Adjusting the pressure to set the bulk modulus of Ge (diamond)

The question here is at which pressure the bulk modulus of Ge (diamond) reaches 91.95 GPa, within 1.00 GPa. We answer it with PET-OMAD-S calculations in UPET. The choice is limited to 0, 1.5, 3, 4.5 and 6 GPa. Runs at other settings are not possible.

We start at 0 GPa and obtain 63.28 GPa. Since the first run, at the very edge of the range, fell short of the target, the search could only move one way. The run at 1.5 GPa followed and returned 71.16 GPa. Following a straight line through the last two runs leads to roughly 5.5 GPa. The closest available setting, 6 GPa, yields 91.79 GPa. The result lies within the tolerance, which completes the search after three runs.

For reference, every run is collected in the following table in the order it was carried out.

| pressure (GPa) | bulk modulus (GPa) |
|---|---|
| 0 | 63.28 |
| 1.5 | 71.16 |
| 6 | 91.79 |